Let us ask at what pressure the band gap of BP (zinc blende) equals 1.837 eV, allowing a tolerance of 0.009 eV. The answer comes from calculations with G0W0@PBE, made in VASP. The geometry of each crystal comes from an earlier relaxation with PBEsol, which is a different method from the one used here. Only a discrete set of settings can be examined here, namely 0, 5, 10 and 20 GPa.

The search starts at 20 GPa, where the calculation gives 1.750 eV. Because the opening run used a setting at the end of the range and fell short, every remaining candidate lies on a single side of it. We take 5 GPa next and obtain 1.875 eV. A linear estimate from the last two runs places the target near 9.6 GPa. We take the nearest available setting, 10 GPa, and obtain 1.831 eV. This lies within the tolerance of the target, so the search ends after three runs.